The question in this section is which of 10 crystals that contain tellurium has a minimum direct gap of 1.15 eV, to within 0.08 eV. The minimum direct gap was calculated one candidate at a time with LDA in ABINIT. The mean atomic mass of each candidate is already known and is listed in the table below.

```
candidate	structure	mean atomic mass (u)
HfRuTe	half-Heusler	136
Ge3TeSeS	P3m1	76
K2Te	P6_3/mmc	69
ZrRuTe	half-Heusler	107
PbTe	rock salt	167
TiRuTe	half-Heusler	92
SrCaTe2	R-3m	96
Li2TeO3	Cc	32
Pb3TeSeS	P3m1	143
MgZnTe2	R3m	86
```

Among crystals that contain tellurium, previous results show that the minimum direct gap is mostly smaller where the mean atomic mass is higher, so the choice was guided by the mean atomic mass.

1. For the first candidate, MgZnTe2, the minimum direct gap is 1.31 eV.
2. As this is too high, a crystal with a higher mean atomic mass was needed, and TiRuTe, at 92 u, gives 1.40 eV.
3. Contrary to the rule of thumb, TiRuTe is further from the target, so other factors besides the mean atomic mass must play a part. The search continues. Since the result is too high, I moved to ZrRuTe, whose mean atomic mass is higher at 107 u, and this gives 1.20 eV.

Since this is within the tolerance, the search ended here with the crystal that was being looked for, having needed three runs.